# A crystal with a chosen lattice parameter a among crystals of space group R-3m that contain tellurium

The goal here is to find, among 16 crystals of space group R-3m that contain tellurium, one with a lattice parameter a of 4.37 Å, within 0.02 Å. Candidates were calculated one after another with vdW-DF-cx in SIESTA.

We already know the mean atomic mass for all candidates, as shown below.

```
candidate    mean atomic mass (u)
ZnCdTe2                       108
Hg2TeS                        140
Pb5Te2S3                      139
MnTe                           91
Ge5Te2S3                       71
Pb4Sb2Te2S5                   114
BiTe                          168
SnTe2                         125
GeBi2Te4                      143
Pb2TeS                        144
AgBiTe2                       143
Ga2TeS                         75
ZnPbTe2                       132
CaZnTe2                        90
La2TeI2                       132
GaInTe2                       110
```

Earlier results for crystals of space group R-3m that contain tellurium show that those with a higher mean atomic mass mostly have a larger lattice parameter a. This guides the choice of the next candidate. A first calculation for BiTe yields a lattice parameter a of 4.85 Å. Too high, so we looked for a lower mean atomic mass. The choice is ZnCdTe2, whose mean atomic mass is 108 u, and the result is 4.16 Å. Drawing a straight line through the two most recent results gives a mean atomic mass of roughly 126 u. Among those left, SnTe2 (125 u) is nearest, and its result is 4.20 Å. Since the value is too low, the next candidate should have a higher mean atomic mass. That is Pb2TeS, at 144 u, and it yields 4.40 Å. A linear estimate from the last two results points to a mean atomic mass near 141 u. The closest remaining candidate is Hg2TeS, at 140 u, which yields 4.05 Å. Below the target, so the search turns to a higher mean atomic mass. For GeBi2Te4, with a mean atomic mass of 143 u, the result is 4.36 Å. That settles it. This crystal is the one looked for, after six runs in total.